## Finding the pressure that gives Ga2GeTe4 (R-3m) a desired density

We want to find the pressure at which Ga2GeTe4 (R-3m) has a density of 7.0 g/cm³, to within 0.1 g/cm³, using rev-vdW-DF2 calculations in VASP. Calculations are available only at the following settings: 0, 1.5, 3 and 4.5 GPa.

The search opens with a run at 3 GPa, which gives 6.8 g/cm³.

With the result too low, we can rely on a simple physical fact: pressure raises the density. The setting that this suggests next is 4.5 GPa, and it gives 7.0 g/cm³.

The result lies within the tolerance of the target value, so no further runs are needed.